The goal here is to find, among 13 crystals that contain phosphorus, one with an estimated Vickers hardness of 15.13 GPa, within 0.10 GPa. Candidates were calculated one after another with MACE-MPA-0 in MACE. Previous calculations already provide the bulk modulus for all candidates. They are collected in the table.

```json
[
  {"candidate": "GaIn3Sb3P (Pm)", "bulk modulus (GPa)": 45.74},
  {"candidate": "Ga2PN (P-4m2)", "bulk modulus (GPa)": 80.01},
  {"candidate": "Al4GaAsP4 (Cm)", "bulk modulus (GPa)": 91.58},
  {"candidate": "Al4Ga2SbAs4P (C222)", "bulk modulus (GPa)": 72.70},
  {"candidate": "Ga3InSbAs2P (Pm)", "bulk modulus (GPa)": 52.50},
  {"candidate": "AlGa2P3 (I-4m2)", "bulk modulus (GPa)": 85.48},
  {"candidate": "Al2B2Sb3P (Fmm2)", "bulk modulus (GPa)": 77.49},
  {"candidate": "B4AsP3 (P-43m)", "bulk modulus (GPa)": 174.46},
  {"candidate": "GaIn6P7 (R3)", "bulk modulus (GPa)": 69.79},
  {"candidate": "AlGaBP3 (Imm2)", "bulk modulus (GPa)": 87.46},
  {"candidate": "Ga10SbAsP8 (Pm)", "bulk modulus (GPa)": 74.15},
  {"candidate": "Al4Ga2As5P (Cm)", "bulk modulus (GPa)": 79.96},
  {"candidate": "Al5SbAs2P2 (I-4m2)", "bulk modulus (GPa)": 80.67}
]
```

Within crystals that contain phosphorus, the bulk modulus and the estimated Vickers hardness have mostly risen together in earlier results: a higher bulk modulus, a higher estimated Vickers hardness. That helps decide where to look. The search begins with AlGaBP3, which gives 6.42 GPa. That is too low, so a crystal with a higher bulk modulus comes next: B4AsP3, with a bulk modulus of 174.46 GPa. It gives 15.19 GPa. The search is finished: this is the crystal that was sought, found after two runs.